Calculations with PBE in SIESTA, one candidate at a time, are used to find which of 14 crystals that contain oxygen has a volume per atom of 11.11 Å³, within 0.80 Å³. To guide the search, we use the mean atomic mass of each candidate, which is already available:

| candidate | mean atomic mass (u) |
|---|---|
| Na7InO4 (Cmmm) | 28.31 |
| BaZr2SnO6 (I-42m) | 53.45 |
| LiSiBO4 (I-4) | 15.69 |
| Ba2FeSnO6 (Pmmm) | 54.52 |
| VO2 (P4_2/mnm) | 27.65 |
| Hf3SnO8 (P-4m2) | 65.18 |
| Mo2Pb3O7 (I4/mmm) | 77.12 |
| NiO (R-3m) | 37.35 |
| Ba3CaP2O (P4/mmm) | 75.72 |
| NbPO4 (Cmmm) | 31.31 |
| Ag5HgSbO6 (P-31c) | 73.67 |
| Sr2Ca2Sb2O (Imm2) | 73.56 |
| Li2TiSiO5 (P4/nmm) | 18.87 |
| AlBi3O6 (R3) | 74.99 |

Earlier calculations on crystals that contain oxygen show that the volume per atom mostly increases with the mean atomic mass. This rule, which we apply only to crystals that contain oxygen, guides the choice. The first candidate is Na7InO4, and its volume per atom comes out as 17.93 Å³. The result is above the target. The next candidate should have a lower mean atomic mass, so we take LiSiBO4 (15.69 u) and obtain 9.71 Å³. Drawing a straight line through the last two points, we expect the target near a mean atomic mass of 17.84 u. The closest remaining candidate is Li2TiSiO5, at 18.87 u, which yields 10.52 Å³. The result fits the target of 11.11 Å³, so this is the crystal we wanted. In all, the search took three runs.